# Screening films that contain tungsten for a set net spin moment per atom

Among 15 films that contain tungsten, we are looking for one whose net spin moment per atom is 0.323 μB, to within 0.030 μB. Each candidate is calculated in turn with PBEsol in GPAW.

Earlier calculations provide the density of states near the Fermi level of every candidate, as listed here.

| candidate | crystal structure | film | DOS within 0.2 eV of the Fermi level (states/eV per atom) |
|---|---|---|---|
| VW2Si6(010) | Immm | 3.9 Å | 1.156 |
| CoW2(110) | – | 13 Å, Co at the surface | 1.193 |
| TiNi2W(110) | P4/mmm | 7.5 Å | 1.178 |
| FeCo2WP2(100) | Pmn2_1 | 5.4 Å | 0.945 |
| TaWMo3C5(010) | – | 14 Å, Ta at the surface | 0.320 |
| V2W5Si5Ge3(100) | – | 8 Å, V at the surface | 0.692 |
| VWSi3Ge(010) | Amm2 | 6.8 Å | 0.787 |
| Co3W2Si4(111) | – | 9 Å, W at the surface | 0.448 |
| Mn2AlW(110) | Heusler | 4.1 Å | 0.962 |
| VWMo3C5(010) | – | 14 Å, V at the surface | 0.354 |
| Ru3W3Se2O10(100) | – | 10 Å, Se at the surface | 0.513 |
| Ru3W3S2O10(100) | – | 10 Å, S at the surface | 0.380 |
| FeW3(110) | Fm-3m | 4.4 Å | 1.180 |
| MnW(010) | Cmm2 | 8.5 Å | 1.098 |
| Fe2Co3W(010) | – | 12 Å, W at the surface | 1.199 |

Earlier results for films that contain tungsten show that those with a higher density of states near the Fermi level mostly have a larger net spin moment per atom as well. We use this to guide the choice among the candidates. Our first calculation is for FeCo2WP2(100), with a result of 0.129 μB. Too low. The next candidate should have a higher density of states near the Fermi level, so we pick VW2Si6(010), with 1.156 states/eV per atom, and get 0.148 μB. The result is below the target. We therefore move to a higher density of states near the Fermi level and try Fe2Co3W(010) (1.199 states/eV per atom), which gives 1.415 μB. That is too high, so next we take a crystal with a lower density of states near the Fermi level: TiNi2W(110), whose density of states near the Fermi level is 1.178 states/eV per atom. It gives 0.000 μB. That is too low, so next we take a crystal with a higher density of states near the Fermi level: CoW2(110), whose density of states near the Fermi level is 1.193 states/eV per atom. It gives 0.335 μB. This is the crystal that meets the target, found after five runs.